This record addresses the following question: at which thickness of a film with (11-20) faces does the surface energy of ZnSiN2 (R3m) reach 1.01 J/m², within 0.01 J/m²? The answer is determined by calculations with PBE in VASP 6.6.1. Calculations are available only at the following settings: 4.6, 6.1, 7.6 and 9.2 Å.

The run at 4.6 Å, the first of the series, gives 1.27 J/m². The search began at the end of the range of settings. That result exceeded the target, which leaves settings in only one direction. Accordingly, 7.6 Å followed, with a result of 0.99 J/m².

As 4.6 Å and 7.6 Å give values on either side of the target, the next run is at 6.1 Å, with a result of 1.01 J/m². This value lies within the tolerance of the target, and the search stops after three runs.